The question here is at which strain along [0001] under uniaxial stress the volume per atom of CdSnP2 (R3m) reaches 25.44 Å³, within 0.02 Å³. We answer it with PBEsol calculations in VASP 6.6.1. The available settings are limited to -1.5, -0.75, 0, +0.75 and +1.5 %.

At +1.5 %, the first calculation yields 25.53 Å³. Our current value is too high, and stretching a crystal usually gives it more volume. The search therefore moves to 0 %, which gives 25.32 Å³. The last two runs, joined by a straight line, put the target at roughly +0.86 %. At +0.75 %, the closest setting to that, the result is 25.43 Å³. The result is close enough to the target, so we are done after three runs.